Exercise: at which biaxial strain in the (010) plane does the minimum direct gap of SnO (Pmn2_1) reach 2.191 eV, within 0.010 eV? We answer this with calculations using r2SCAN+rVV10 in the unnamed plane-wave code. The runs can be done at -3, -2, -1 and 0 %. No other settings are possible.

Start with -3 %. The calculation returns 2.104 eV. Since the first run sits at the end of the range and gives a value that is too low, only one direction is open. We try -2 %. This gives 2.191 eV. This value is close enough to the target of 2.191 eV. The search stops here.